Which of 14 crystals of 5 elements has a band gap of 1.058 eV, within 0.070 eV, is determined by calculating the band gap of one candidate at a time with PBE in the unnamed plane-wave code.

For each candidate, the mean atomic mass is known in advance. The values are as follows.

| candidate | mean atomic mass (u) |
|---|---|
| MgZn2Cd3Se2S4 (P3m1) | 65 |
| GaAuGeTe2Se2 (C2) | 107 |
| Al3GaSbAs2P (Cm) | 57 |
| Mg5ZnAl3GaO12 (Cm) | 24 |
| Sc2AlGaInN5 (Cm) | 37 |
| Ba3Ca3AlBiO2 (P-4m2) | 80 |
| Al2In2BiSbP2 (Pm) | 85 |
| BaSrRuSnO6 (I-4) | 54 |
| AlGa4Sb3AsP (Cm) | 78 |
| Hg4Sn2TeSeS4 (Amm2) | 115 |
| Y2Sc2AlIn3N8 (P2) | 47 |
| ZrHf2TaNbN5 (Imm2) | 79 |
| AlGa2In2As2P3 (Cm) | 64 |
| AlGaIn2AsP3 (Pmm2) | 62 |

Earlier results show that for crystals of 5 elements the band gap is mostly smaller when the mean atomic mass is higher. The choice of candidates follows this trend.

BaSrRuSnO6 is calculated first. Its band gap is 0.000 eV. Since the value falls short of the target, the search moves to a lower mean atomic mass and takes Mg5ZnAl3GaO12 (24 u). Its result is 2.827 eV. A linear estimate from the last two results puts the target near a mean atomic mass of 43 u. The nearest remaining candidate is Y2Sc2AlIn3N8 (47 u), which yields 1.102 eV. With this result the target of 1.058 eV is met within the tolerance, and the search among the crystals ends here.